Selection from crystals of space group P3m1 by mean nearest-neighbour distance

Among 14 crystals of space group P3m1, the aim is a mean nearest-neighbour distance of 2.563 Å (tolerance 0.020 Å). Candidates are calculated one by one using r2SCAN+D3(BJ) in VASP 6.6.1. The mean atomic mass of each candidate is already known and listed below.

| candidate | mean atomic mass (u) |
|---|---|
| W4Se5S3 | 102.2 |
| HfTaSnTe6 | 138.2 |
| Sn4TeS7 | 68.9 |
| HfTaSnS6 | 74.5 |
| HgSbAs | 132.4 |
| In4Te2SeS | 103.2 |
| Sc3B5N8 | 18.8 |
| Hf4PtSe8S2 | 107.0 |
| TiMoTe2Se2 | 92.8 |
| TaWSeS3 | 90.0 |
| GaIn3S4 | 67.8 |
| TaPt2Se4S2 | 105.7 |
| TiSnSe3S | 72.6 |
| Lu2Bi2AsCl | 146.4 |

Prior data on crystals of space group P3m1 link a higher mean atomic mass with a larger mean nearest-neighbour distance in most cases. This relation directs the search. Starting with TaWSeS3, we obtain a mean nearest-neighbour distance of 2.456 Å. The result falls short of the target. We turn to In4Te2SeS, whose mean atomic mass is higher at 103.2 u, and obtain 2.711 Å. From a straight line through the latest two points, the target corresponds to a mean atomic mass of about 95.5 u. We calculate TiMoTe2Se2 (92.8 u), the closest match, and obtain 2.611 Å. No remaining candidate has a mean atomic mass in the expected range of 90.0 u to 92.8 u, a range that follows from the results and the search rule together. The search therefore stops after three runs. The closest result is 2.611 Å, for TiMoTe2Se2.